Finding a crystal with a set surface energy among films that contain magnesium

Among 16 films that contain magnesium, which reaches a surface energy of 3.212 J/m² to within 0.060 J/m²? Unnamed-code calculations with r2SCAN, one candidate at a time, will tell.

Table: mean nearest-neighbour distance of each candidate, from earlier calculations.

| candidate | crystal structure | film | mean nearest-neighbour distance (Å) |
|---|---|---|---|
| MgHgS2(110) | P4/mmm | 10.9 Å | 2.623 |
| MgZnO2(100) | Cmmm | 7.8 Å | 1.893 |
| Mg2SnO4(100) | Pbam | 10.4 Å | 1.996 |
| MgIn3(100) | I4/mmm | 6.9 Å | 3.181 |
| MgO(11-20) | wurtzite | 9.9 Å | 1.934 |
| Sr2MgSb2(110) | Cmc2_1 | 9.2 Å | 2.962 |
| MgCdSe2(11-20) | R3m | 10.8 Å | 2.558 |
| Li2Mg(100) | Cmcm | 7.3 Å | 2.813 |
| MgZn3Cd2O6(10-10) | P31m | 15.3 Å | 1.973 |
| MgFeF4(100) | Cmmm | 10.0 Å | 1.970 |
| MgZn4SeS4(11-20) | R3m | 3.9 Å | 2.264 |
| CaMgGe(110) | half-Heusler | 14.4 Å | 2.851 |
| Mg2CdSe3(010) | Cc | 12.7 Å | 2.550 |
| MgNb2S4(100) | Pnnm | 14.3 Å | 2.465 |
| Mg2ZnCdSe4(100) | I-42m | 11.8 Å | 2.447 |
| MgTe(11-20) | NiAs type | 12.5 Å | 2.865 |

Earlier results for films that contain magnesium show that those with a larger mean nearest-neighbour distance mostly have a lower surface energy. This guides the choice of candidates.

Starting with Mg2ZnCdSe4(100), the surface energy comes out at 1.135 J/m².

Too low, so next comes a crystal with a smaller mean nearest-neighbour distance: MgO(11-20), at 1.934 Å. It gives 1.553 J/m².

The value falls short of the target, so the next candidate has a smaller mean nearest-neighbour distance. MgZnO2(100), at 1.893 Å, gives 3.171 J/m².

The crystal fits the target 3.212 J/m². The search is finished.